The task is to find the biaxial strain in the (001) plane at which AgMo (Cmmm) has a density of states near the Fermi level of 0.686 states/eV per atom. A result within 0.006 states/eV per atom counts. We use PBEsol in GPAW. Keep in mind that we cannot pick any setting we like. Runs exist for -1.6, -0.8, 0, +0.8 and +1.6 % and nothing else.

We begin with a run at 0 %. It returns 0.700 states/eV per atom. That is too high. One run does not tell us which way to go. So we make a second run, at −1.6 %. It gives 0.639 states/eV per atom. The runs at −1.6 % and 0 % sit on either side of the target. A setting between them is next: −0.8 %. It gives 0.670 states/eV per atom. The search ends without a match. Settings −0.8 % and 0 % are neighbours, and the target of 0.686 states/eV per atom falls between their results. Neither result is close enough. The nearer one is 0 %, at 0.700 states/eV per atom. Drawing a straight line between them, we would expect the target at about −0.37 %.